### Searching films with (11-20) faces for a given electron affinity

The electron affinity is to be 3.513 eV, within 0.020 eV, for one of 11 films with (11-20) faces. Candidates are calculated singly with HSE06@PBE, using GPAW 26.7.0. The geometries used here come from relaxations with r2SCAN.

The following table lists the band gap for each candidate, taken from earlier calculations.

```
candidate,crystal structure,film,band gap (eV)
GaInP2(11-20),P3m1,4.0 Å,2.600
AlInSbP(11-20),R3m,10.7 Å,1.392
ZnCdSe2(11-20),R3m,6.2 Å,2.503
AlGaBAs3(11-20),P3m1,3.8 Å,2.353
GeSn2Te2Se(11-20),P3m1,4.3 Å,1.361
AlAs(11-20),wurtzite,18.0 Å,2.174
Al2AsP(11-20),R3m,3.9 Å,2.938
Al2InSb3(11-20),P3m1,8.9 Å,1.363
GaAlAs2(11-20),P3m1,4.0 Å,2.625
GaAgO2(11-20),R-3m,7.5 Å,1.923
InAlSb2(11-20),R3m,9.0 Å,1.352
```

Among films with (11-20) faces, a larger band gap has mostly gone with a smaller electron affinity in earlier results, and we use this to choose.

Starting with Al2AsP(11-20), the calculated electron affinity is 3.395 eV.

Too low, so GaAlAs2(11-20) is tried next, with its smaller band gap of 2.625 eV. Result: 3.403 eV.

Too low. We therefore take AlGaBAs3(11-20), whose band gap is smaller (2.353 eV), and obtain 3.557 eV.

A straight line through the last two results puts the target at a band gap of about 2.431 eV. Of those left, ZnCdSe2(11-20) is nearest (2.503 eV) and gives 3.771 eV.

The result for ZnCdSe2(11-20) moved away from the target, against the rule of thumb, so the band gap is not all that counts. The search continues. Since the value exceeds the target, we choose a larger band gap: GaInP2(11-20) (2.600 eV), which gives 3.501 eV.

We have found the crystal matching 3.513 eV, after five runs.